Matching a wanted density of states near the Fermi level among crystals that contain zirconium

In this exercise we look among 10 crystals that contain zirconium for one with a density of states near the Fermi level of 0.354 states/eV per atom, within 0.030 states/eV per atom. The density of states near the Fermi level is calculated for one candidate at a time with rev-vdW-DF2 in Quantum ESPRESSO. Before these calculations, all structures were relaxed with a different method, PBEsol. Below you find the mean atomic mass of each candidate, taken as known before the search starts.

```
candidate,mean atomic mass (u)
Zr2TiNbN4 (Pmmm),47.4
ZrSiGe2 (P3m1),66.1
ZrAg (R-3m),99.5
ZrNbV2Si4 (Pmm2),49.8
ZrVMoSi6 (P2),45.2
ZrTiMoSi6 (P2),44.8
ZrAg (CsCl type),99.5
Zr2HfWC4 (Cm),74.1
ZrHfMoSi6 (P2),59.4
ZrAg (P4/nmm),99.5
```

Since earlier results for crystals that contain zirconium show that those with a higher mean atomic mass mostly have a higher density of states near the Fermi level, we let the mean atomic mass guide our choice.

We start with ZrTiMoSi6, whose density of states near the Fermi level comes out as 0.269 states/eV per atom. The result lies below the target. Following the rule of thumb, we pick a crystal whose mean atomic mass is higher, namely ZrNbV2Si4 (49.8 u), and obtain 0.698 states/eV per atom. A straight line through the last two results puts the target at a mean atomic mass of about 45.8 u. Nearest remaining: ZrVMoSi6 (45.2 u), which gives 0.365 states/eV per atom. This crystal is therefore the one we were looking for, and the search ends here.